# A hunt through crystals of space group P-3m1 for a given elastic constant C11

Among 13 crystals of space group P-3m1, we seek one whose elastic constant C11 is 183.48 GPa, within 20.00 GPa. Calculations with PBEsol in VASP check the candidates one at a time. The mean nearest-neighbour distance of every candidate is already known from earlier calculations. Here they are.

```
candidate	mean nearest-neighbour distance (Å)
Ti3CN2	2.109
Si2Sn	2.450
Sr2CaTe3	3.237
BaSr2O3	2.609
Y3Si2I	2.879
Cs2NaBr3	3.331
BaSnP2O8	1.689
SrCa2Te3	3.183
GaCu2BiO4	1.915
Sc3C2Br	2.363
Al2Ni	2.453
K2GeF6	2.046
Ti3C2N	2.122
```

Earlier results for crystals of space group P-3m1 show a pattern. Those with a larger mean nearest-neighbour distance mostly have a lower elastic constant C11. This guides the choice of the next candidate.

SrCa2Te3 comes first. It gives 68.62 GPa.

That falls short. Next is Y3Si2I, whose mean nearest-neighbour distance is smaller at 2.879 Å. The calculation yields 83.81 GPa.

The result is below the target. We turn to a crystal with a smaller mean nearest-neighbour distance: BaSr2O3, at 2.609 Å. Its result is 150.34 GPa.

A linear estimate points to a mean nearest-neighbour distance near 2.475 Å. The nearest remaining candidate is Al2Ni, with 2.453 Å. Its result is 173.04 GPa.

So the search has found its crystal. It took four runs.